At which biaxial strain in the (001) plane does the density of Ni3Pt (Cu3Au type) come to 12.83 g/cm³, within 0.01 g/cm³? This was determined from MEAM calculations in LAMMPS 22 Jul 2025. Calculations can be carried out at 0, +0.5, +1 and +1.5 % only.

The first run, at 0 %, gives 12.89 g/cm³. The value so far is too high. Since stretching a crystal usually lowers its density, the next run uses +1 %, which gives 12.78 g/cm³. A straight line through the last two runs reaches the target at about +0.55 %. The nearest available setting is +0.5 %, which gives 12.83 g/cm³. The result is close enough to the target of 12.83 g/cm³, and three runs were needed in total.